Search for a target minimum optical phonon frequency among crystals of space group Pmn2_1

The question is which of 9 crystals of space group Pmn2_1 has a minimum optical phonon frequency of 190.83 cm⁻¹, within 4.00 cm⁻¹. The minimum optical phonon frequency is calculated with PET-OMat-S in UPET 0.3.1, one candidate at a time.

The bulk modulus of each candidate is known from earlier calculations and is listed in the following table.

| candidate | bulk modulus (GPa) |
|---|---|
| FeNiGe2 | 138.1 |
| NiIrGe2 | 145.5 |
| Mn2PtRuP2 | 132.4 |
| Ti2SiC | 159.5 |
| Al2NiPt | 147.4 |
| ScNbSi2 | 135.0 |
| FeCoB2 | 274.8 |
| CoAuSi2 | 144.8 |
| MnCoP2 | 172.2 |

Among crystals of space group Pmn2_1, a higher bulk modulus has in earlier results mostly gone with a higher minimum optical phonon frequency, which served as a guide in choosing the next candidate.

For ScNbSi2, the first crystal calculated, the minimum optical phonon frequency is 142.36 cm⁻¹. As the value is below the target, MnCoP2 is chosen next for its higher bulk modulus of 172.2 GPa, and it gives 163.78 cm⁻¹. Too low a value calls for a higher bulk modulus, so FeCoB2, with 274.8 GPa, follows and gives 188.74 cm⁻¹. This crystal is therefore the one that was sought, and the search ended there.